### A search of crystals that contain fluorine for a chosen band gap

This entry searches 9 crystals that contain fluorine for one whose band gap is 3.298 eV to within 0.200 eV. Candidates are calculated one after another with PBE, using VASP.

The table below lists the formation energy for each candidate, taken from earlier calculations.

```
candidate,formation energy (eV/atom)
Cd3Br3ClF2 (Fmm2),-1.27
Mg3CdF8 (Pm-3m),-3.05
Rb2GeF6 (Fm-3m),-2.75
ZnCdF4 (I4_1/a),-2.22
MgNiF4 (Cmmm),-2.63
LiInNi2F8 (I422),-2.07
CsTlPb2F6 (R3),-2.32
NaBe2BO3F2 (R32),-2.78
CuAgF2 (P4/mmm),-0.82
```

Within crystals that contain fluorine, previous results suggest that a higher formation energy usually comes with a smaller band gap, so the formation energy serves as a guide.

The crystal CuAgF2 comes first, and its band gap turns out to be 0.000 eV.

As the result is too low, the search moves to a lower formation energy and takes LiInNi2F8 (-2.07 eV/atom), which comes out at 0.785 eV.

The value is too low, which points to a lower formation energy. The next choice, NaBe2BO3F2 at -2.78 eV/atom, yields 5.642 eV.

A straight line through the last two results puts the target at a formation energy of about -2.44 eV/atom. Of the candidates left, CsTlPb2F6 comes nearest, at -2.32 eV/atom, and gives 3.477 eV.

The result lies within the allowed deviation from the target, and this crystal ends the search.